## Finding the biaxial strain in the (100) plane at which Zr3Ru2WSi3 (Amm2) reaches a target volume per atom

We look for the biaxial strain in the (100) plane that brings the volume per atom of Zr3Ru2WSi3 (Amm2) to 16.03 Å³ (tolerance 0.01 Å³), using PBEsol in VASP. Runs are possible only at 0, +0.5, +1 and +1.5 %.

Starting at 0 %, the calculation returns 15.82 Å³. Because stretching a crystal usually gives it more volume, a value that is too low calls for a step toward +1 %. That run yields 15.96 Å³. A straight line through the last two results puts the target at roughly +1.50 %. At +1.5 %, the nearest setting available, the value is 16.03 Å³. This lies within the tolerance, so the search ends after three runs.

Here are the runs, listed in the order in which they were carried out.

```json
[
  {"strain (%)": 0, "volume per atom (Å³)": 15.82},
  {"strain (%)": 1, "volume per atom (Å³)": 15.96},
  {"strain (%)": 1.5, "volume per atom (Å³)": 16.03}
]
```